The question here is which of 9 crystals of three elements has a minimum direct gap of 0.28 eV, within 0.07 eV. The minimum direct gap is calculated with LDA in FLEUR MaX-R8.1, for one candidate at a time. The crystal structures used here had been relaxed beforehand with PBE. Each candidate's mean atomic mass is known beforehand, as the following table shows.

| candidate | structure | mean atomic mass (u) |
|---|---|---|
| NaAlO2 | R-3m | 20.49 |
| ZnCdSe2 | R3m | 83.93 |
| ScBiO3 | I4/mcm | 60.39 |
| HfSn3O8 | Cmmm | 55.22 |
| Ga3AlN4 | P3m1 | 36.52 |
| LiSbO2 | R-3m | 40.17 |
| Pb3SeS2 | I4/mmm | 127.45 |
| ZnCdTe2 | R3m | 108.25 |
| CdPb2Cl6 | I4/mmm | 82.17 |

Earlier results for crystals of three elements show that those with a higher mean atomic mass mostly have a smaller minimum direct gap. This guides the choice among the candidates. For the first candidate, HfSn3O8, the minimum direct gap is found to be 1.49 eV. As the last result is too high, we move to ZnCdSe2, whose mean atomic mass is higher at 83.93 u, and obtain 0.36 eV. This is too high, so a crystal with a higher mean atomic mass comes next: ZnCdTe2, whose mean atomic mass is 108.25 u. It gives 0.42 eV. With ZnCdTe2 the result moves away from the target rather than towards it. The mean atomic mass is thus not all that matters, though it still guides the further search. To bring the result down, a crystal with a higher mean atomic mass is chosen, namely Pb3SeS2 at 127.45 u, and it yields 0.31 eV. This is the crystal that was sought, and the search ends here.